Which biaxial strain in the (0001) plane gives Cd2TeSe (R-3m) a Fermi velocity of 4.8 ×10⁵ m/s, allowing 0.1 ×10⁵ m/s? The answer comes from calculations with PBEsol, run in CP2K. Runs can only be done at -2.4, -1.2, 0, +1.2 and +2.4 %. Nothing in between is available.

At +1.2 %, the first calculation yields 4.4 ×10⁵ m/s. With the value too low and no trend from one run, the next calculation at -1.2 % gives 5.2 ×10⁵ m/s. The linear estimate from the last two runs puts the target near 0.0 %. We run at 0 %, the closest setting, and obtain 4.8 ×10⁵ m/s. This lies within the tolerance, and the search ends.